**Finding the pressure that gives Ta3SbO10 (P4mm) the wanted minimum direct gap**

At which pressure does the minimum direct gap of Ta3SbO10 (P4mm) come to 1.78 eV, within 0.01 eV? Calculations with PBEsol in Quantum ESPRESSO answer this. The available settings are limited to 0, 3, 6 and 9 GPa, and no runs are possible between or beyond them.

At 0 GPa, the first calculation gives 1.65 eV.

The starting setting sat at the edge of what is available, and the value it produced is too low. That leaves only settings on one side. Running 3 GPa next gives 1.77 eV. This is within the tolerance, so the search ends here after two runs.